We search among 10 crystals of four elements for a crystal with a maximum zone-centre phonon frequency without LO shift of 163 cm⁻¹, within 20 cm⁻¹. We calculate the maximum zone-centre phonon frequency without LO shift for one candidate at a time with PBEsol in VASP.

The table below gives the bulk modulus of every candidate from earlier calculations.

```
candidate           bulk modulus (GPa)
BaCaLi2As2 (P-3m1)                43.5
MgZnSn2O6 (R3)                   156.9
GaInAsN (Pmc2_1)                  95.5
Hg4TeSe2S (P3m1)                  49.4
AlGaIn2O6 (P-6m2)                191.7
Al2Ga3SbAs4 (R3m)                 64.9
Mg2ZnHgTe4 (Cm)                   40.2
CsSn2AsBr2 (P-6m2)                30.7
NiPtSiGe (P4mm)                  176.5
ScIn2Cu3O6 (P-3m1)               138.8
```

Earlier results for crystals of four elements show that those with a higher bulk modulus mostly have a higher maximum zone-centre phonon frequency without LO shift, and this guides the choice of candidates.

Our first calculation, for Al2Ga3SbAs4, gives 371 cm⁻¹. A lower bulk modulus should lower the result, so we calculate CsSn2AsBr2, with 30.7 GPa, and find 158 cm⁻¹. With this result inside the tolerance, the search identifies this crystal and concludes after two runs.